**Choosing the biaxial strain in the (001) plane for a target mean nearest-neighbour distance in K2CuAuO4 (Amm2)**

We want to know at what biaxial strain in the (001) plane the mean nearest-neighbour distance of K2CuAuO4 (Amm2) comes to 2.057 Å, give or take 0.001 Å. To find out, we run PBEsol in Quantum ESPRESSO. The settings we are able to run are -2, -1, 0, +1 and +2 %, and no others.

The first run, at −2 %, gives 2.052 Å. A value that is too low has to be corrected, and because stretching a crystal usually moves its atoms apart, the correction means going to −1 %. That run gives 2.054 Å. We moved in the right direction but are not there yet. The next run, further on at 0 %, gives 2.056 Å. This value is close enough to the target, and we stop after three runs.

Below is the full list of runs, kept in the order in which they were made.

| strain (%) | mean nearest-neighbour distance (Å) |
|---|---|
| −2 | 2.052 |
| −1 | 2.054 |
| 0 | 2.056 |